For K2Te (antifluorite), we look for the share of K replaced by Na that brings the electronic permittivity to 3.475, allowing a tolerance of 0.040. Each run is a PBE calculation in VASP. The settings open to us are limited to 0, 25, 50, 75 and 100 %, so only these can be considered.

At 75 %, the first calculation yields 4.129.

Since the result is too high and one run does not show which way to move, a second run follows at 50 %. It yields 3.913.

The last step went the right way but not far enough, so we go further, to 0 %. This gives 3.477.

With this, the target of 3.475 is met within the tolerance, and we stop.